**Screening crystals with the rock-salt structure for a specified shortest interatomic distance**

We look among 10 crystals with the rock-salt structure for one whose shortest interatomic distance equals 1.98 Å to within 0.03 Å. Each candidate in turn receives a PBE calculation in the unnamed plane-wave code.

Each candidate comes with a known mean atomic mass, listed here.

| candidate | mean atomic mass (u) |
|---|---|
| LiH | 4 |
| LiBr | 43 |
| TiC | 30 |
| PbSe | 143 |
| AgCl | 72 |
| SrO | 52 |
| CoO | 37 |
| VN | 32 |
| MgO | 20 |
| LiF | 13 |

Earlier results for crystals with the rock-salt structure show that those with a higher mean atomic mass mostly have a larger shortest interatomic distance. This guides the choice of candidates.

1. We take TiC first and obtain a shortest interatomic distance of 2.17 Å.
2. Since the result exceeds the target, the next candidate has a lower mean atomic mass. We take LiF (13 u) and find 2.03 Å.
3. A straight line through the last two results puts the target at a mean atomic mass of about 7 u. Among the remaining candidates, LiH comes nearest (4 u), and it gives 2.00 Å.

Here the result agrees with the target of 1.98 Å, which identifies this crystal as the one sought.